For CaZrC4 (P-1), the question is which biaxial strain in the (001) plane yields a volume per atom of 13.04 Å³, within 0.02 Å³. The answer is sought through PBEsol calculations performed with the unnamed code. The admissible settings are limited to 0, +1.2, +2.4 and +3.6 %.

The first run, at 0 %, gives 12.66 Å³. At this stage the result is too low. It is known that stretching a crystal usually gives it more volume. The search therefore moves to +2.4 %, where the value is 12.90 Å³.

A linear estimate from the last two results places the target near +3.8 %. At +3.6 %, the closest setting available, the value is 13.03 Å³. The value is sufficiently close to the target of 13.04 Å³, and the search is complete after three runs.